For HgCdTe2 (P3m1), the task is to tune the thickness of a film with (11-20) faces until the minimum direct gap is 1.57 eV, within 0.05 eV. Each setting is calculated with PW91 in PySCF. Before these calculations, the structures had already been relaxed with PBE. Only the settings 4.7, 7, 9.4 and 11.7 Å are available for runs.

The first run, at 4.7 Å, gives 2.13 eV. The first run already used the setting at the end of the range, and its value came out too high. Only settings on one side remain, so the next run used 9.4 Å, which gave 1.27 eV.

Between 4.7 Å and 9.4 Å the value passes the target, so we tried 7 Å next. The result is 1.55 eV. The target is met at 7 Å with 1.55 eV. In total the search needed three runs.